The aim is to find, among 10 films with (11-20) faces, one with an electron affinity of 4.12 eV, within 0.06 eV. Candidates are calculated one at a time with LDA in Quantum ESPRESSO 7.5.

Each candidate's band gap, known from earlier calculations, is given in the following table.

| candidate | crystal structure | film | band gap (eV) |
|---|---|---|---|
| InN(11-20) | wurtzite | 5.3 Å | 0.35 |
| In2SbP(11-20) | P3m1 | 8.7 Å | 1.05 |
| MgZn3CdS5(11-20) | R3m | 3.8 Å | 2.49 |
| Zn2CdSe3(11-20) | P3m1 | 4.0 Å | 2.11 |
| Ga4SbAsP2(11-20) | – | 8 Å, As at the surface | 0.88 |
| GaInSbAs(11-20) | P3m1 | 6.4 Å | 0.29 |
| LiTaO3(11-20) | R3c | 10.2 Å | 3.43 |
| GaInAsN(11-20) | P3m1 | 7.1 Å | 0.25 |
| AlGaPN(11-20) | P3m1 | 3.5 Å | 2.36 |
| K2ICl(11-20) | R-3m | 6.8 Å | 3.50 |

In earlier results for films with (11-20) faces, crystals with a larger band gap mostly show a smaller electron affinity, and the candidates are chosen accordingly.

1. GaInAsN(11-20) is the first candidate. Its electron affinity is 4.52 eV.
2. Since the result is too high, Ga4SbAsP2(11-20) is chosen for its larger band gap (0.88 eV). It gives 4.32 eV.
3. Too high. Next comes Zn2CdSe3(11-20), whose band gap is larger at 2.11 eV, and it gives 3.80 eV.
4. A straight line through the last two results puts the target at a band gap of about 1.35 eV. Of those left, In2SbP(11-20) comes nearest (1.05 eV), and it gives 4.09 eV.

This is within the tolerance of the target, so this crystal is the one sought.